### Screening crystals of space group R3m for a chosen elastic constant C12

Which of 13 crystals of space group R3m has an elastic constant C12 of 39.3 GPa, within 4.0 GPa? To answer this, we calculate the elastic constant C12 of one candidate after another with MACE-MPA-0 in MACE. The table below lists the mean nearest-neighbour distance of the candidates, as obtained in earlier calculations.

| candidate | mean nearest-neighbour distance (Å) |
|---|---|
| GaCuO2 | 1.9163 |
| Al6InSb5P2 | 2.5738 |
| Mn3Ni2Pd2 | 2.5685 |
| Ge4Te3S | 2.6793 |
| YAlO3 | 1.9777 |
| SrNb3S6 | 2.5019 |
| CuSiAsS | 2.2388 |
| AlGa4As5 | 2.4807 |
| NaScPBr | 2.7505 |
| TaVSiC | 2.2226 |
| Al8P7N | 2.2863 |
| CdCuO2 | 2.0410 |
| Ge4Sn | 2.5086 |

For crystals of space group R3m, earlier results indicate that the elastic constant C12 is mostly lower where the mean nearest-neighbour distance is larger. The choice of candidate is guided accordingly.

We begin with SrNb3S6, for which the calculation gives 68.2 GPa. As the result is too high, we proceed to NaScPBr, whose mean nearest-neighbour distance of 2.7505 Å is larger. The calculation gives 23.6 GPa. A straight line through the last two results puts the target at a mean nearest-neighbour distance of about 2.6630 Å. Of the remaining candidates, Ge4Te3S comes nearest (2.6793 Å), and it gives 20.7 GPa. The result for Ge4Te3S has moved away from the target, contrary to the rule of thumb. Evidently the mean nearest-neighbour distance is not all that determines the outcome. The search continues. As the result is too low, we proceed to Ge4Sn, whose mean nearest-neighbour distance of 2.5086 Å is smaller. The calculation gives 42.9 GPa. The result matches the target of 39.3 GPa within the tolerance, so this is the crystal we were looking for.